**Finding the pressure that gives TiRuBi2O6 (R-3m) a chosen density**

This section describes a search for the pressure that brings the density of TiRuBi2O6 (R-3m) to 8.985 g/cm³, within a tolerance of 0.020 g/cm³. All runs used r2SCAN in VASP. The setting can take only the values 0, 1.5, 3, 4.5 and 6 GPa, and no other values were available for the calculations.

The first run, at 0 GPa, gives 8.579 g/cm³. At this point the value is too low. It is known that pressure raises the density. Following this, we chose 1.5 GPa, which gives 8.688 g/cm³.

A straight line through the last two runs reaches the target at about 5.6 GPa. The nearest available setting is 6 GPa, which gives 8.976 g/cm³. This value is close enough to the target of 8.985 g/cm³, and no further runs are needed.